## Strain along [110] under uniaxial stress needed for a chosen volume per atom in BaSrTi2O6 (P4/mmm)

The volume per atom of BaSrTi2O6 (P4/mmm) should come to 12.591 Å³, within 0.009 Å³. I search over the strain along [110] under uniaxial stress, with CHGNet 0.3.0 in the chgnet package. I have no settings other than -2.4, -1.6, -0.8 and 0 % to work with.

First run, at 0 %: 12.703 Å³. The value so far is too high. Since stretching a crystal usually gives it more volume, I moved to −0.8 %, which gave 12.661 Å³.

From a straight line through the last two runs: about −2.13 %. Next run at −2.4 %, the closest I can use. Result: 12.572 Å³. The results at −2.4 % and −0.8 % bracket the target. At −1.6 %, between them, I get 12.616 Å³. There is no setting to report. The target sits between the results for the adjacent settings −2.4 % and −1.6 %, and neither is close enough. Of the two, −2.4 % is closer (12.572 Å³). On a straight line between them, 12.591 Å³ corresponds to about −2.05 %.

All runs described above are listed below in the order I made them.

```
strain (%)  volume per atom (Å³)
0                         12.703
−0.8                      12.661
−2.4                      12.572
−1.6                      12.616
```